One candidate at a time, PBE+D3 calculations in CP2K 2026.2 give the minimum direct gap of 10 crystals that contain boron, with the aim of reaching 3.38 eV within 0.10 eV. For each candidate, the mean nearest-neighbour distance is already known from earlier calculations and is given below.

| candidate | mean nearest-neighbour distance (Å) |
|---|---|
| B2PN (P-4m2) | 1.7337 |
| Ca4B3SbO10 (Cm) | 1.6743 |
| Al2B2AsN3 (Pmm2) | 1.6916 |
| AlBP2 (P3m1) | 2.0860 |
| B4SbAs3 (P-43m) | 2.1172 |
| AlB5N6 (P-62m) | 1.4888 |
| AlBAs2 (P3m1) | 2.2167 |
| Zn4B3SbO10 (Cm) | 1.5890 |
| In2BP3 (I-4m2) | 2.3211 |
| GaInBP3 (P3m1) | 2.2089 |

Since earlier results for crystals that contain boron show that those with a larger mean nearest-neighbour distance mostly have a smaller minimum direct gap, the mean nearest-neighbour distance of each candidate offered a guide to where its minimum direct gap would lie.

The first candidate is B4SbAs3, and its minimum direct gap comes out as 1.20 eV. This is too low, so a crystal with a smaller mean nearest-neighbour distance is next: Zn4B3SbO10, whose mean nearest-neighbour distance is 1.5890 Å. It gives 3.03 eV. The result lies below the target. The next candidate therefore has a smaller mean nearest-neighbour distance: AlB5N6, at 1.4888 Å, which gives 3.41 eV. The search ends here, as this crystal is the one that was looked for.